This search looked for a transverse speed of sound of 2.262 km/s, within 0.040 km/s, among 10 crystals that contain tellurium. The transverse speed of sound was computed candidate by candidate with LDA in CP2K.

For all candidates, the mean atomic mass was known beforehand:

```json
[
  {"candidate": "HgTe", "structure": "zinc blende", "mean atomic mass (u)": 164.1},
  {"candidate": "Zn2TeSe", "structure": "P-4m2", "mean atomic mass (u)": 84.3},
  {"candidate": "In2Te5", "structure": "I4/m", "mean atomic mass (u)": 123.9},
  {"candidate": "CdTe", "structure": "R3m", "mean atomic mass (u)": 120.0},
  {"candidate": "Hg4TeS3", "structure": "P-43m", "mean atomic mass (u)": 128.3},
  {"candidate": "HgCdTe2", "structure": "P3m1", "mean atomic mass (u)": 142.1},
  {"candidate": "Cd2TeS", "structure": "Pmn2_1", "mean atomic mass (u)": 96.1},
  {"candidate": "HgSnTeSe", "structure": "Pm", "mean atomic mass (u)": 131.5},
  {"candidate": "SnTe", "structure": "rock salt", "mean atomic mass (u)": 123.2},
  {"candidate": "CaTe", "structure": "rock salt", "mean atomic mass (u)": 83.8}
]
```

The search drew on earlier results for crystals that contain tellurium, in which a higher mean atomic mass mostly coincided with a lower transverse speed of sound. The first candidate was Cd2TeS, with a calculated transverse speed of sound of 1.732 km/s. Below target, so the search moved to a lower mean atomic mass: CaTe (83.8 u) gave 2.519 km/s. Linear estimate of the mean atomic mass at the target: about 87.8 u. Nearest remaining candidate: Zn2TeSe (84.3 u). Result: 2.228 km/s. Zn2TeSe met the target with 2.228 km/s, after three runs.